### Finding the pressure at which MgS (rock salt) reaches a wanted shortest interatomic distance

We look for the pressure at which MgS (rock salt) has a shortest interatomic distance of 2.570 Å (to within 0.002 Å), using PBE+D3(BJ) in the unnamed plane-wave code. Runs can be performed at -2, -1, 0, 0.3, 0.7, 1.5, 3, 5, 7.5 and 10 GPa, but not at any intermediate setting.

Our first run is at 0 GPa and gives 2.578 Å. The value we have is too high, and pressure usually brings the atoms closer together. This places the next run at 5 GPa, which returns 2.530 Å. Fitting a straight line to the last two runs gives about 0.83 GPa. Running at 0.7 GPa, the nearest setting, yields 2.570 Å. This lies within the tolerance, which completes the search.